Problem: at which strain along [100] under uniaxial stress does the volume per atom of Ni3Cu3Sn2 (Pm) reach 13.016 Å³, within 0.007 Å³? Calculations with PBEsol in the unnamed plane-wave code answer this. Only the following settings are available for calculation: -2, -1, 0, +1 and +2 %.

Starting at +2 % gives 13.093 Å³.
The last result is too high, and stretching a crystal usually gives it more volume. Accordingly, +1 % is tried next. It yields 13.055 Å³.
From the last two runs, a straight line puts the target near 0.0 %. Taking the closest setting, 0 %, gives 13.019 Å³.
This meets the target 13.016 Å³ within the tolerance. The search ends, having taken three runs.

The complete sequence of runs is given in the following table.

| strain (%) | volume per atom (Å³) |
|---|---|
| 2 | 13.093 |
| 1 | 13.055 |
| 0 | 13.019 |